To find which of 16 crystals of three elements reaches a minimum direct gap of 2.469 eV within 0.200 eV, the candidates are calculated one by one with LDA in GPAW 26.7.0. The crystal structures had been relaxed beforehand with HSE06. For all candidates, the known mean atomic mass is given in the following table.

| candidate | mean atomic mass (u) |
|---|---|
| GaAlP2 (P3m1) | 39.7 |
| SrTiO3 (I4/mcm) | 36.7 |
| Mg2PN3 (Cmc2_1) | 20.3 |
| ScVO4 (I4_1/amd) | 26.6 |
| SrCN2 (R-3m) | 31.9 |
| Ge3PbTe4 (R3m) | 116.9 |
| BaTiO3 (Amm2) | 46.6 |
| CdSn5S6 (C2/m) | 74.9 |
| Pb3TeSe2 (P2/m) | 151.2 |
| NaBF4 (Cmcm) | 18.3 |
| AlSiP3 (Pnma) | 29.6 |
| Ta3NbO10 (Cm) | 56.8 |
| AlAgS2 (P3m1) | 49.7 |
| AlInAs2 (P3m1) | 72.9 |
| Ge2Bi2Te5 (Cm) | 133.5 |
| NbTlO4 (P2/c) | 60.2 |

Within crystals of three elements, earlier results show that the minimum direct gap is mostly smaller where the mean atomic mass is higher. This tendency guides the selection.

First, NaBF4 is calculated, giving a minimum direct gap of 7.800 eV.

The result is too high, so the next candidate should have a higher mean atomic mass: Ge2Bi2Te5, at 133.5 u, which gives 0.354 eV.

Since the value is too low, a crystal with a lower mean atomic mass is chosen next. This is CdSn5S6, with 74.9 u, and it gives 0.320 eV.

Moving away from the target, the result for CdSn5S6 runs against the rule of thumb, and mean atomic mass evidently is not all that counts. The search goes on. Next comes AlSiP3, chosen for its lower mean atomic mass of 29.6 u because the last result was too low, and it yields 1.180 eV.

To bring the value up, the next candidate is Mg2PN3, whose mean atomic mass is lower at 20.3 u. The result is 4.353 eV.

From a straight line through the last two points, a mean atomic mass of about 25.8 u should meet the target. The nearest candidate left is ScVO4, at 26.6 u, giving 2.577 eV.

The tolerance is satisfied, which identifies this crystal as the one the search was looking for.